The task is to find, among 12 crystals that contain zinc, a crystal whose volume per atom is 23.60 Å³ within 0.60 Å³. Each candidate is calculated in turn with PBEsol, using VASP.

The table below lists the mean atomic mass of every candidate, known beforehand.

| candidate | structure | mean atomic mass (u) |
|---|---|---|
| ZnCu2GeS4 | P1 | 49 |
| ZnGe2SnN4 | Cm | 48 |
| MnZnSe2 | P-6m2 | 70 |
| Mg2ZnHgSe4 | P4mm | 79 |
| Li4ZnCd3As4 | P-43m | 61 |
| Zn3Hg3Te5Se | P3m1 | 126 |
| Zn2Hg2Te3S | Pm | 118 |
| Zn3HgSe4 | P-43m | 89 |
| MgZn2Se2S | I-4m2 | 58 |
| Zn2In2Se3S | P4/mmm | 79 |
| Zn3SeC | P3m1 | 57 |
| Mg3Zn3Te5Se | P31m | 82 |

Among crystals that contain zinc, a higher mean atomic mass mostly goes with a larger volume per atom, as earlier results show. The search uses this to pick candidates. The first candidate is Li4ZnCd3As4, with a volume per atom of 19.39 Å³. Too low, so we move to a higher mean atomic mass. For Mg2ZnHgSe4, with 79 u, the result is 21.35 Å³. This is too low, so the next candidate has a higher mean atomic mass: Zn3HgSe4, at 89 u. It gives 23.92 Å³. This is the crystal sought. It was found after three runs.